## Tuning the density of Si3N4 (Fd-3m) by biaxial strain in the (001) plane

This search seeks the biaxial strain in the (001) plane for which Si3N4 (Fd-3m) has a density of 3.89 g/cm³, with a tolerance of 0.01 g/cm³. Each run is a PBEsol calculation performed in VASP. Within this study, a crystal can be evaluated at -2.4, -1.2, 0, +1.2 and +2.4 % only.

Starting at 0 %, one obtains 4.01 g/cm³. The result up to this point is too high. Given that stretching a crystal usually lowers its density, the setting +1.2 % is examined next. It gives 3.95 g/cm³. According to a linear estimate based on the last two runs, the target should be met at about +2.4 %. At +2.4 %, the nearest setting that can be used, the result is 3.89 g/cm³. With this result inside the tolerance, the search is complete after three runs.